Calculations with PBEsol in GPAW 26.7.0 serve to locate the share of Se replaced by S at which InCuSe2 (I-42d) reaches a lattice parameter a of 5.5858 Å, within 0.0100 Å. The available settings were limited to 0, 25, 50, 75 and 100 %.

At 75 %, the first run yields 5.5542 Å.

This is too low, and one run does not show which way to go, so a second run is made at 50 %. It gives 5.6250 Å. Since the target of 5.5858 Å falls between the results for 50 % and 75 %, and no setting lies between these two, no run can meet the tolerance. Setting 75 % gives the closest value, 5.5542 Å. Interpolating linearly, the target would be reached at about 64 %.